The search determines the share of Se replaced by S at which the lattice parameter a of ScSbTeSe2 (single layer) reaches 3.987 Å to within 0.004 Å, using PET-MAD-S 1.6 calculations in UPET. Values exist only at 0, 25, 50, 75 and 100 %, with no intermediate settings.

Run one, at 100 %, gives 3.972 Å.

A value below the target at the outermost setting leaves settings on one side only. The next, 75 %, yields 3.989 Å.

This meets the target within the tolerance and concludes the search.

Interpolation between the runs places the exact value of 3.987 Å at about 77.9 %.